To find the biaxial strain in the (110) plane that brings the in-plane stress of Zn2SeS (P-4m2) to −0.6 GPa (tolerance 0.1 GPa), we ran a series of PBE+D3(BJ) calculations in GPAW 26.7.0. Within this study, runs can be made at -1.5, -0.75, +0.75 and +1.5 % and at no other setting.

A first calculation at −1.5 % results in −1.3 GPa. At this stage the result was too low. It is known that more stretching needs more tensile stress, so −0.75 % was chosen next, giving −0.6 GPa. The result agrees with the target of −0.6 GPa within the tolerance, so the search stopped here.